**Searching chlorine-doped crystals for a target change in volume per atom**

We calculate the change in volume per atom of 12 chlorine-doped crystals one by one with HSE06 in the unnamed plane-wave code until one reaches 2.445 % within 0.100 %. The following table shows the distance to the site's neighbours of each candidate, taken from earlier calculations.

| candidate | crystal structure | defect | mean distance to neighbours (Å) |
|---|---|---|---|
| ZnAg2GeSe4 | I-4 | Cl-doped, cell of 32 atoms | 2.7215 |
| Ag2HgGeTe3S | Cm | Cl-doped, cell of 32 atoms | 2.9057 |
| SrTiO3 | I4/mcm | Cl-doped, cell of 40 atoms | 2.3039 |
| Ga4SnSb2Te | I-42m | Cl-doped, cell of 32 atoms | 2.8198 |
| SiN2 | Pa-3 | Cl-doped, cell of 48 atoms | 2.0680 |
| AlN | wurtzite | Cl-doped, cell of 72 atoms | 2.3862 |
| CdGeP2 | I-42d | Cl-doped, cell of 32 atoms | 2.7775 |
| MgCu2SiSe4 | Pmn2_1 | Cl-doped, cell of 32 atoms | 2.6001 |
| Ir3S8 | R-3 | Cl-doped, cell of 33 atoms | 2.4804 |
| ZrTe | WC type | Cl-doped, cell of 36 atoms | 2.8590 |
| WN | WC type | Cl-doped, cell of 36 atoms | 2.3671 |
| BaRuO3 | P6_3/mmc | Cl-doped, cell of 30 atoms | 2.3249 |

Among chlorine-doped crystals, a larger distance to the site's neighbours mostly goes with a smaller change in volume per atom, according to earlier results. The search uses this to pick the next candidate. We calculate Cl-doped WN first and obtain 3.123 %. The value exceeds the target, so we move to Cl-doped MgCu2SiSe4, whose distance to the site's neighbours of 2.6001 Å is larger. It gives 1.163 %. From a linear estimate through the last two results, the target lies at a distance to the site's neighbours of about 2.4477 Å. The closest remaining crystal, Cl-doped Ir3S8 (2.4804 Å), gives 0.963 %. Contrary to the rule of thumb, Cl-doped Ir3S8 takes the result further from the target, which shows that the distance to the site's neighbours is not all that counts. Since the result is too low, the next candidate has a smaller distance to the site's neighbours. We choose Cl-doped AlN (2.3862 Å) and obtain 2.420 %. This crystal meets the target of 2.445 %, and the search stops.